At which shear strain between [001] and [100] does the mean nearest-neighbour distance of MnCoPt6 (P4/mmm) reach 2.69 Å, within 0.01 Å? This was determined by PET-OMat-S calculations in UPET. Results can be obtained at 0, +2.25, +4.5 and +6.75 %, but not at intermediate or further settings.

The value obtained at 0 %, the starting point, is 2.75 Å. With the first run at the outermost setting and its value too high, only settings on the opposite side are left to consider. The next run, at +4.5 %, gives 2.69 Å. This result is close enough to the target, within the stated tolerance, and the search ends at this point.